# A target density among crystals of space group C2 that contain nitrogen

The task is to find which of 10 crystals of space group C2 that contain nitrogen has a density of 5.85 g/cm³, within 0.30 g/cm³. The density is calculated with PET-OMAD-S in UPET, one candidate at a time. For every candidate the mean atomic mass is already known, and the table below lists it.

| candidate | mean atomic mass (u) |
|---|---|
| ScAlN2 | 25.0 |
| Si3Ge2SnN8 | 32.9 |
| YScAl2In2N6 | 41.8 |
| ScInN2 | 46.9 |
| ZrHf3Ta2N6 | 89.4 |
| YSc4AlN6 | 31.6 |
| Zr2HfCN2 | 66.8 |
| Hf5TiMo2N4 | 99.0 |
| ScGaN2 | 35.7 |
| HfSi3Ge2N8 | 37.1 |

The choice is guided by what earlier results show for crystals of space group C2 that contain nitrogen: a higher mean atomic mass usually comes with a higher density.

For Zr2HfCN2, the first candidate, the calculation gives a density of 9.28 g/cm³. To bring the value down, we move to a lower mean atomic mass and take HfSi3Ge2N8, at 37.1 u. The calculation gives 5.66 g/cm³. The result meets the target of 5.85 g/cm³ within the tolerance, and this crystal is the one sought.